The aim is to find, among 14 films that contain nickel, one with a density of states near the Fermi level of 1.358 states/eV per atom within 0.050 states/eV per atom. Candidates are calculated one by one using PBE in VASP. The mean nearest-neighbour distance of each candidate is known from earlier calculations and is listed below.

```
candidate,crystal structure,film,mean nearest-neighbour distance (Å)
Co3Ni3Pd2(111),–,"8 Å, Co at the surface",2.486
VNiPt(110),Imm2,6.5 Å,2.520
Ni5Pt(110),Pmmm,4.2 Å,2.461
Ni3Pt(111),Cu3Au type,8.4 Å,2.543
FeNi6(100),C2/m,8.2 Å,2.438
FeNi(10-10),R-3m,4.4 Å,2.409
Ni2Pd3Pt5(101),–,"11 Å, Ni at the surface",2.679
Ni5Ag2(100),C2/m,15.3 Å,2.470
NiCu2(100),C2/m,11.4 Å,2.469
AlNi2Sb(100),Pmn2_1,3.9 Å,2.401
NiAs(11-20),–,"7 Å, Ni at the surface",2.358
NiAs2(001),Pa-3,8.7 Å,2.332
Nb3ZnNi(110),I4mm,4.7 Å,2.557
NiCu2Pt(010),C2/m,4.0 Å,2.500
```

In earlier results for films that contain nickel, crystals whose mean nearest-neighbour distance is larger mostly have a density of states near the Fermi level that is higher as well. This trend steers the search.

The first candidate is Ni3Pt(111), with a calculated density of states near the Fermi level of 1.702 states/eV per atom. The result lies above the target. We therefore move to a smaller mean nearest-neighbour distance and try Ni5Ag2(100) (2.470 Å), which gives 1.378 states/eV per atom. This crystal meets the target of 1.358 states/eV per atom, which concludes the search after two runs.